## Which of the crystals of space group P3m1 has the wanted Fermi velocity?

The task is to find, among 12 crystals of space group P3m1, a crystal whose Fermi velocity is 2.4 ×10⁵ m/s. A deviation of 0.2 ×10⁵ m/s is allowed. The calculations use PBEsol in GPAW, one crystal after another. The mean atomic mass is known in advance for each crystal. Here are the values.

\begin{tabular}{lr}
\hline
candidate & mean atomic mass (u) \\
\hline
HfWSi & 130 \\
NiSiN2 & 29 \\
HgGeBi2 & 173 \\
SiPbBi2 & 163 \\
AlCuIr & 94 \\
GaAuSe2 & 106 \\
InCoAu2 & 142 \\
SiGeSn2 & 85 \\
AuPdSnBi & 158 \\
CdCuS2 & 60 \\
CuIr & 128 \\
TiAl2Ag & 52 \\
\hline
\end{tabular}

Among crystals of space group P3m1, a higher mean atomic mass mostly goes with a higher Fermi velocity. This is known from earlier results, and it guides our choice.

First we calculate HfWSi. This gives 3.4 ×10⁵ m/s. The value exceeds the target. Next is GaAuSe2, with a lower mean atomic mass, namely 106 u. The calculation gives 3.0 ×10⁵ m/s. Draw a straight line through the last two points. It meets the target near a mean atomic mass of 70 u. The closest remaining candidate is CdCuS2 (60 u). The result is 3.6 ×10⁵ m/s. The value for CdCuS2 went away from the target. The mean atomic mass is clearly not the only factor. The search continues. We are too high. A crystal with a lower mean atomic mass should help. NiSiN2 has 29 u and gives 2.5 ×10⁵ m/s. This matches the target of 2.4 ×10⁵ m/s, so this crystal is the answer.